## Locating the pressure that yields a desired volume per atom for InPd (CsCl type)

At which pressure does the volume per atom of InPd (CsCl type) reach 17.251 Å³, within 0.060 Å³? We answer this with PBE calculations in ABINIT. Only the settings 0, 3, 6 and 9 GPa are admissible for the calculations.

The search begins at 0 GPa, with a result of 18.108 Å³.
The value obtained so far is too high. It is known that pressure lowers the volume per atom, so the search moves to 6 GPa and obtains 17.283 Å³.
This lies within the tolerance, and the search ends after two runs.